Candidates: 8 single layers. The effective hole mass of each is calculated in turn with LDA in GPAW until one reaches 0.64 mₑ within 0.03 mₑ. The geometries used here come from an earlier relaxation with PBEsol.

Known minimum direct gaps of the candidates, from earlier calculations, are as follows.

| candidate | minimum direct gap (eV) |
|---|---|
| GeSnSb4Se8 | 0.7 |
| GaIn2Sb3Se9 | 0.9 |
| AgBiSb2Se6 | 0.4 |
| AgBiAs2Se6 | 0.6 |
| Pb3SO6 | 2.7 |
| MoSe2 | 1.6 |
| AgBiP2Se6 | 1.4 |
| Sn3SO6 | 2.3 |

Within single layers, earlier results link a larger minimum direct gap to a larger effective hole mass in most cases. The selection relies on this. Starting with Pb3SO6, the calculated effective hole mass is 1.21 mₑ. The last value is too high. Moving to a smaller minimum direct gap, the next candidate is MoSe2, with 1.6 eV. It gives 0.63 mₑ. This crystal is the one sought. The search is complete.